The question addressed here is which of 12 crystals that contain oxygen reaches a minimum direct gap of 2.205 eV, allowing a deviation of 0.100 eV. Candidates were calculated singly with RPBE in SIESTA 5.4.2.

Earlier calculations provide the formation energy for every candidate, as given in the following table.

| candidate | formation energy (eV/atom) |
|---|---|
| HfSi2GeO8 (Immm) | -2.2800 |
| Ba3ZrTi2O9 (Cmmm) | -3.1201 |
| GaInO3 (R32) | -1.5785 |
| SnO2 (P6_222) | -0.9981 |
| HfSnO4 (P-4m2) | -2.2915 |
| LiYZrHfO6 (I-4) | -3.0537 |
| LiCo2CuO4 (C2/m) | -0.9574 |
| KNaTa2O6 (P4/mmm) | -2.5917 |
| TaNbTl6O8 (Amm2) | -1.6183 |
| Ti3GeO8 (P3) | -2.5928 |
| TaIrO4 (P2_1/c) | -1.7806 |
| BaSrZr2O6 (Amm2) | -3.3118 |

For crystals that contain oxygen, earlier results indicate that the minimum direct gap is mostly smaller where the formation energy is higher. The choice of candidates follows this tendency.

The value obtained for GaInO3, the starting candidate, is 1.338 eV. The value lies below the target. HfSi2GeO8, whose formation energy is lower at -2.2800 eV/atom, is therefore calculated next and gives 1.741 eV. Linear estimate from the last two results: a formation energy of about -3.0877 eV/atom. The closest remaining candidate is Ba3ZrTi2O9, at -3.1201 eV/atom. It gives 2.117 eV. Since the value is within the tolerance, this crystal is identified as the one sought, and no further candidates need to be examined.